Target: maximum zone-centre phonon frequency without LO shift of 102.9 cm⁻¹ (tolerance 20.0 cm⁻¹). Candidates: 9 crystals of space group R-3. Method: PET-OMat-S+D3(BJ), UPET, one candidate per run. The bulk modulus of each candidate is known from earlier calculations:

```
candidate	bulk modulus (GPa)
KBaI3	11
LaScB2S6	67
HgSnS3	46
ZnSnS3	44
Na2SnTeO6	140
LuScB2S6	75
Al6MoO12	224
Cu2GeCl6	20
YScB2S6	74
```

Among crystals of space group R-3, a higher bulk modulus has mostly gone with a higher maximum zone-centre phonon frequency without LO shift in earlier results, and the search uses this.

1. Al6MoO12 is calculated first. Result: 831.9 cm⁻¹.
2. The value is too high. LaScB2S6, whose bulk modulus is lower at 67 GPa, is calculated next and gives 827.6 cm⁻¹.
3. Since the value is above the target, KBaI3 is chosen for its lower bulk modulus (11 GPa). Result: 113.4 cm⁻¹.

This is the crystal being searched for, and the search ends.